Calculations with PBEsol in GPAW 26.7.0 determine the share of O replaced by S at which the formation energy of Ge2SnO6 (C2) comes to −0.485 eV/atom, within 0.060 eV/atom. Calculations are available only at 0, 33.3, 66.7, 83.3 and 100 %.

First run: 0 %, with −1.555 eV/atom. The first run used an extreme setting and gave a value that is too low, which leaves settings on one side only. The next is 66.7 %, giving −0.673 eV/atom. A straight line through the last two runs reaches the target at about 81 %. The nearest available setting, 83.3 %, gives −0.477 eV/atom. The result is within the tolerance, so the search stops here, after three runs.